Finding the strain along [0001] under uniaxial stress that gives Ti7Nb2 (P-6m2) a target mean nearest-neighbour distance

For Ti7Nb2 (P-6m2) we ask which strain along [0001] under uniaxial stress gives a mean nearest-neighbour distance of 2.7067 Å within 0.0006 Å. The answer comes from a series of PBE calculations carried out in VASP. The available settings are -1.6, -0.8, 0, +0.8 and +1.6 %, and no others can be used for a run.

At 0 %, the starting point, the result is 2.7136 Å. The current value is too high, and since stretching a crystal usually moves its atoms apart, we choose −0.8 % for the next run. It yields 2.7103 Å. Fitting a straight line through the last two results gives about −1.67 %. The next run is at −1.6 %, as close as we can get, and it gives 2.7069 Å. That is close enough. The setting we were looking for is −1.6 %, with 2.7069 Å, found in three runs.

For reference, all of these runs are collected here in the order they were carried out.

| strain (%) | mean nearest-neighbour distance (Å) |
|---|---|
| 0 | 2.7136 |
| −0.8 | 2.7103 |
| −1.6 | 2.7069 |